We run the unnamed code with PBE at several values of the pressure until the change in volume per atom of KLuAg8Sb4 (C2/m) lies within 0.3 % of -8.9 %. Runs are possible only at 1.5, 3, 4.5 and 6 GPa, and the search therefore stays within this set.

The first run, at 1.5 GPa, gives -2.7 %. The first run uses the outermost setting and returns a value that is too high, so every remaining candidate lies on one side of it. The next run uses 4.5 GPa and gives -7.1 %. Drawing a straight line through the last two results, we expect the target at about 5.7 GPa. The run at 6 GPa, the nearest setting, yields -8.9 %. With this result inside the tolerance around the target of -8.9 %, the search concludes after three runs.

Below we list the runs described so far, one row per run, in order of execution.

```
pressure (GPa)	change in volume (%)
1.5	-2.7
4.5	-7.1
6	-8.9
```